## Tuning the density of states near the Fermi level of NaLiMn2S4 (Pm) by biaxial strain in the (001) plane

We ask at which biaxial strain in the (001) plane the density of states near the Fermi level of NaLiMn2S4 (Pm) reaches 0.46 states/eV per atom, within 0.01 states/eV per atom. PBE calculations in CP2K answer this. Calculations are available only at -4.5, -3, -1.5 and 0 %.

The first run, at 0 %, gives 0.54 states/eV per atom. The search began at an end of the available settings. That result exceeds the target. The next candidate is -3 %, on the only side left. It yields 0.45 states/eV per atom. The tolerance is met, and the search ends here. Interpolated, the setting for exactly 0.46 states/eV per atom is about -2.67 %.